For Al6GaInN8 (Pm), we vary the strain along [010] under uniaxial stress until the mean nearest-neighbour distance matches 1.9028 Å to within 0.0006 Å, calculated with PBEsol in VASP. No setting other than -2.4, -1.2, 0, +1.2 and +2.4 % can be sampled.

A first calculation at 0 % returns 1.9063 Å. The value obtained so far is too high. It is known that stretching a crystal usually moves its atoms apart, so the search moves to −2.4 % and obtains 1.8988 Å. The last two results, joined by a straight line, meet the target at roughly −1.1 %. At −1.2 %, the nearest setting, the calculation yields 1.9025 Å. The search is complete after three runs, since this value matches the target within the tolerance.

The table below summarizes every run in chronological order.

| strain (%) | mean nearest-neighbour distance (Å) |
|---|---|
| 0 | 1.9063 |
| −2.4 | 1.8988 |
| −1.2 | 1.9025 |